Target for SrWO4 (I4_1/a): a minimum direct gap of 4.239 eV, within 0.010 eV. I change the biaxial strain in the (110) plane and calculate each setting with PBEsol in Quantum ESPRESSO. I can only run the calculations at -3.6, -2.4, -1.2 and 0 %.

The first run, at 0 %, gives 4.383 eV. My starting point was already at the end of the range, and the result there was too high. That leaves only one direction to go, so the next run was −1.2 %, which gave 4.330 eV. By a straight line through the last two results, the target lies at about −3.3 %. I ran the nearest setting, −3.6 %, and got 4.087 eV. The linear estimate from the last two runs is about −2.1 %. I used −2.4 %, the closest setting, and got 4.239 eV. This is within tolerance, so the search ends after four runs.

For the record, these are all the runs in the order they were made.

| strain (%) | minimum direct gap (eV) |
|---|---|
| 0 | 4.383 |
| −1.2 | 4.330 |
| −3.6 | 4.087 |
| −2.4 | 4.239 |